This memo records a search among 8 crystals that contain phosphorus for a volume per atom of 14.14 Å³ within 0.40 Å³, calculating one candidate at a time with PET-OMAD-S in UPET 0.3.1.

Each candidate's mean atomic mass is available in advance, as listed:

```
candidate	mean atomic mass (u)
Ga2B4P3N3 (Cm)	26
KCuP (P6_3/mmc)	45
CdSiSbP (R3m)	73
ZnSnP2 (I-42d)	62
In3AsP2 (I-4m2)	80
Al4Ga4P7N (Cm)	39
Ga4B3P7 (Cm)	38
Zn2PI (P3m1)	72
```

For crystals that contain phosphorus, earlier results show that those with a higher mean atomic mass mostly have a larger volume per atom. The next candidate is chosen on this basis. First run: Zn2PI, giving 25.04 Å³. Since the value exceeds the target, Ga2B4P3N3 is chosen next for its lower mean atomic mass of 26 u. Result: 13.47 Å³. Since the value falls short of the target, Ga4B3P7 is chosen next for its higher mean atomic mass of 38 u. Result: 15.94 Å³. Search closed without a match. The results so far and the search rule place the wanted crystal at a mean atomic mass between 26 u and 38 u. None of the untried candidates falls in that interval. Closest result: Ga2B4P3N3, at 13.47 Å³.